**Choosing the pressure at which Mg2C3 (Pnnm) attains a required band gap**

At which pressure does the band gap of Mg2C3 (Pnnm) reach 1.90 eV, to within 0.01 eV? Calculations with r2SCAN+rVV10 in VASP are used to find out. The choice of settings is limited to 0, 3, 6 and 12 GPa, and no further values can be calculated.

A first calculation at 12 GPa yields 1.78 eV.

With the first run already at an end of the range and its value too low, there was just one direction left to go. Moving that way to 3 GPa gave 1.90 eV.

This is within the tolerance of the target, and the search is complete.